The question here was which of the 11 crystals that contain copper reaches a maximum zone-centre phonon frequency without LO shift of 459.49 cm⁻¹ to within 20.00 cm⁻¹. I used PET-OMat-S+D3(BJ) in UPET and calculated the candidates one after the other.

I started from earlier calculations of the volume per atom, which I collected for all candidates in this table:

```
candidate	structure	volume per atom (Å³)
CuScO2	P6_3/mmc	12.74
ScCuTe2	P3m1	25.06
CuBiCl4	C2/m	25.20
CuSi2P3	Imm2	17.49
AlInCu2O4	R-3m	11.86
InCuSe2	I-42d	24.34
CuCl2	C2/m	21.02
ZnCu2GeSe4	I-4	21.61
GaCuO2	R-3m	11.11
CuAsCl4	C2/m	22.57
LuCuSbI	P3m1	28.65
```

My choice was guided by a trend in earlier results for crystals that contain copper: those with a larger volume per atom mostly have a lower maximum zone-centre phonon frequency without LO shift.

For GaCuO2, the first candidate, I got a maximum zone-centre phonon frequency without LO shift of 695.32 cm⁻¹.

Since the result was above the target, I moved to a larger volume per atom and tried CuCl2 (21.02 Å³), which gave 291.34 cm⁻¹.

From a linear estimate based on the last two results, the target should lie near a volume per atom of 16.90 Å³. The closest remaining candidate was CuSi2P3, at 17.49 Å³, which gave 531.89 cm⁻¹.

In the end, the search gave no crystal in the range I needed. My results and the search rule placed the wanted volume per atom between 17.49 Å³ and 21.02 Å³, and none of the candidates still open to me has a value there. The nearest result I obtained belongs to CuSi2P3, with 531.89 cm⁻¹.